**Selecting from films with (10-10) faces that contain nitrogen by their ionisation energies**

Among 8 films with (10-10) faces that contain nitrogen, the task is to identify a crystal whose ionisation energy equals 4.18 eV within 0.10 eV. Each candidate in turn is calculated with PBE in SIESTA. All structures entering these calculations had previously been relaxed with PBEsol. Earlier calculations provide the band gap of each candidate, and the table below summarises them.

```
candidate          crystal structure                    film  band gap (eV)
AlN(10-10)                         –  8 Å, Al at the surface            2.7
Sc2GaN3(10-10)                 P-3m1                  10.8 Å            1.1
ScAlN2(10-10)                   R-3m                   5.3 Å            0.5
Sc2InN3(10-10)                 P-3m1                  14.0 Å            0.4
ScAl2N3(10-10)                     –  8 Å, Sc at the surface            1.9
ScAl2Ga3N6(10-10)               P31m                   9.7 Å            2.4
Al2BN3(10-10)                      –   8 Å, B at the surface            3.4
Al2InN3(10-10)                     –  8 Å, In at the surface            0.6
```

Among films with (10-10) faces that contain nitrogen, earlier results show that those with a larger band gap mostly also have a higher ionisation energy. This trend guided the choice of candidates.

The search begins with Al2InN3(10-10), for which the calculation gives 4.54 eV.

As this is above the target, the next candidate is Sc2InN3(10-10), whose band gap of 0.4 eV is smaller. Its calculation yields 3.42 eV.

The last two results define a straight line that reaches the target at a band gap of about 0.5 eV. Of the candidates not yet calculated, ScAlN2(10-10) (0.5 eV) is closest, and its result is 4.36 eV.

At this point the search comes to an end without a match. Taken together, the results so far and the rule that guided the search place the wanted crystal at a band gap between 0.4 eV and 0.5 eV, yet none of the candidates not yet tried falls in that interval. The closest result was that of ScAlN2(10-10), at 4.36 eV.